You want to know what thickness of a film with (10-10) faces brings the electron affinity of ZnSe (wurtzite) to 3.804 eV, give or take 0.030 eV. I find out with r2SCAN in VASP. Keep in mind that the setup allows 3.5, 7, 10.5 and 14 Å and nothing else.

I start at 7 Å and get 3.580 eV. The value lies below the target. To find the direction, I add a run at 10.5 Å, which gives 3.697 eV.

That is the right direction, but not yet far enough. At 14 Å, further on, I get 3.783 eV. It falls within the tolerance, which ends the search after three runs.